# Which thickness of a film with (100) faces gives SiO2 (rutile) the required electron affinity

vdW-DF-cx calculations in VASP 6.6.1 locate the thickness of a film with (100) faces that gives SiO2 (rutile) an electron affinity of 3.98 eV, within 0.01 eV. The crystal structures come from an earlier relaxation with PBEsol. The setup permits calculations at 4.2, 6.3, 8.4 and 10.5 Å and at no other settings.

At 8.4 Å, the first run yields 4.03 eV. With the value too high and only one run done, we test 6.3 Å to find the direction. It returns 4.13 eV. The change goes the wrong way. The next run, at 10.5 Å on the other side, gives 3.97 eV. The result lies within the tolerance, which ends the search after three runs.